**Finding the pressure that gives TiVSi4 (F222) the right lattice parameter b**

Calculations with MACE-MPA-0 in MACE are used to track down the pressure at which the lattice parameter b of TiVSi4 (F222) comes to 7.9249 Å, allowing a margin of 0.0060 Å. Runs are available at 0, 1.5, 3 and 6 GPa and at no other settings.

To begin with, a run at 0 GPa gives 8.0520 Å.

It is known that pressure usually shortens the lattice parameters. Since the value found so far is too high, the search shifts accordingly to 3 GPa, where the result is 7.9840 Å.

A straight line through the last two runs reaches the target at about 5.6 GPa. The nearest available setting is 6 GPa, which gives 7.9261 Å.

With that, the target of 7.9249 Å is met within the tolerance, and three runs turned out to be enough.